This exercise looks for a change in volume per atom of 2.89 %, within 0.20 %, among 9 point defects in crystals that contain platinum. Candidates are run one after the other with r2SCAN+D3(BJ) in VASP 6.6.1.

Known values of the distance to the site's neighbours from earlier calculations are given for all candidates in the table below.

| candidate | crystal structure | defect | mean distance to neighbours (Å) |
|---|---|---|---|
| Pt3Se5S | R3 | 20% Bi | 2.72 |
| PtSn2S6 | C2/m | P-doped, cell of 27 atoms | 2.49 |
| PtSnSe2S2 | P3m1 | 25% Bi | 2.76 |
| PtTe | R-3m | Sb-doped, cell of 28 atoms | 2.60 |
| TiPtTe2Se2 | Pm | S-doped, cell of 24 atoms | 2.42 |
| Pt3Te2Se2S2 | P3m1 | N-doped, cell of 36 atoms | 2.22 |
| ZrPtSe2S2 | P3m1 | As-doped, cell of 24 atoms | 2.67 |
| Pt2TeSe3 | P3m1 | 3.7% I | 2.73 |
| HfPtSe2S2 | Pm | P-doped, cell of 24 atoms | 2.57 |

Earlier results for point defects in crystals that contain platinum show that those with a larger distance to the site's neighbours mostly have a larger change in volume per atom. This guides the choice of the next candidate.

For Pt2TeSe3 with 3.7% I, the first candidate, the calculation gives 1.05 %.

The result falls short of the target. We pick a crystal with a larger distance to the site's neighbours, PtSnSe2S2 with 25% Bi at 2.76 Å, and obtain 3.01 %.

This is the crystal the search was looking for.